Strain along [0001] under uniaxial stress required for a target volume per atom in Li2Si (R-3m)

To find the strain along [0001] under uniaxial stress giving Li2Si (R-3m) a volume per atom of 16.08 Å³ (tolerance 0.02 Å³), a series of PBEsol calculations was run in VASP. Only the settings -3, -2, -1 and 0 % can be run.

At -3 %, the calculated value is 15.95 Å³. Stretching a crystal usually gives it more volume, and the value so far is too low. The next run accordingly uses -2 % and yields 16.08 Å³. The result is within the tolerance, so no further runs are needed. Total: two runs.